Among 11 crystals that contain calcium, one is sought whose maximum zone-centre phonon frequency without LO shift equals 256 cm⁻¹ within 20 cm⁻¹. Each candidate is calculated in turn with PBEsol in VASP 6.6.1. Earlier calculations give the volume per atom of each candidate, as listed in the following table.

```
candidate      structure  volume per atom (Å³)
Na3CaLuSe4         P-43m                29.510
Ca3SnSe            Pm-3m                31.379
BaCaSb4O12         P-31m                14.636
Ca2TiSnO6          Fm-3m                12.189
CaRh2Ge2          I4/mmm                17.558
Ca2PbO4           I4/mmm                15.070
Ca2ZrPbO6          Fm-3m                14.215
CaMg2ZnCd2Se6         Cm                27.481
CaZn2SeS2           P3m1                23.600
CaBrCl              Cmmm                30.156
Ca3SiO             Pm-3m                20.201
```

For crystals that contain calcium, earlier results show a general trend: where the volume per atom is larger, the maximum zone-centre phonon frequency without LO shift is mostly lower. This trend guides the choice. The first calculation is made for Ca2ZrPbO6 and yields 831 cm⁻¹. This is too high, so the next candidate should have a larger volume per atom: CaBrCl, with 30.156 Å³. It gives 231 cm⁻¹. A straight line fitted to the previous two results reaches the target at a volume per atom of about 29.492 Å³. Of those not yet calculated, Na3CaLuSe4 (29.510 Å³) comes nearest and yields 264 cm⁻¹. This is close enough to the target of 256 cm⁻¹, and the search among the crystals ends here.